Among 15 crystals that contain aluminium, one with a maximum zone-centre phonon frequency without LO shift of 824 cm⁻¹ within 20 cm⁻¹ is searched for. Each candidate is calculated in turn with SevenNet-l3i5 using SevenNet.

Earlier calculations give the following values of volume per atom for the candidates.

| candidate | structure | volume per atom (Å³) |
|---|---|---|
| Al4Ni2Mo3 | C222 | 14.310 |
| Ti2Al5Co2Rh5 | P4mm | 13.481 |
| YTiAl2O6 | I-42m | 9.775 |
| La2AlRuO6 | P4/mmm | 11.918 |
| Al4CdSnO8 | F-43m | 11.306 |
| Al3CoCu2 | Fmm2 | 13.435 |
| AlGa3Sb3N | P3m1 | 25.135 |
| LiTi2AlO6 | Pmm2 | 13.335 |
| AlCuAg2 | I-4m2 | 15.662 |
| LaAl2BiO6 | Fm-3m | 10.998 |
| TiAl4C4 | P-3m1 | 11.292 |
| Al2O3 | R3m | 9.301 |
| KAlRu2O6 | Imm2 | 11.326 |
| CaScAl4 | Pmma | 19.763 |
| LaAlAu | P6_3/mmc | 24.814 |

In choosing among the candidates, use is made of the observation that, for crystals that contain aluminium, a larger volume per atom mostly goes with a lower maximum zone-centre phonon frequency without LO shift.

CaScAl4 is calculated first, giving 359 cm⁻¹.

Since the value is too low, YTiAl2O6 is calculated next for its smaller volume per atom of 9.775 Å³. The result is 787 cm⁻¹.

This is too low, so a crystal with a smaller volume per atom is taken next: Al2O3, with 9.301 Å³. It gives 814 cm⁻¹.

With three runs made in total, this crystal is identified as the one sought.